We searched for the share of Sb replaced by Bi at which Cs5Sr2Sb3 (I4/mmm) had a density of 4.631 g/cm³, allowing a deviation of 0.030 g/cm³. All runs used PET-OMat-S+D3(BJ) in UPET. We could only run calculations at 0, 33.3, 66.7 and 100 %, so we limited the search to these settings.

As a starting point we chose 0 %. The result was 4.189 g/cm³. We had started at one end of the range, and the result there was already too low. Because no setting lay further out on that side, the search could only continue in the other direction. The next run used 33.3 % and returned 4.418 g/cm³. A linear estimate from the last two runs put the target near 64 %. We used 66.7 %, the closest setting we could take, and obtained 4.641 g/cm³. Since this was close enough to the target of 4.631 g/cm³, no further runs were needed.